Calculations with LDA, performed with the unnamed code, are used to establish at which uniaxial strain along z the pressure of BaTiO3 (cubic perovskite) comes to -4.3 GPa within 0.2 GPa. The settings open to calculation are restricted to +0.6, +1.2, +1.8, +2.4 and +3 %.

A value of -5.2 GPa results from the first run, at +3 %.

Because the current result is too low and stretching a crystal lowers the pressure in it, the search proceeds to +2.4 %. The value found there is -4.3 GPa. Since this falls within the tolerance, the search is complete, two runs having been made.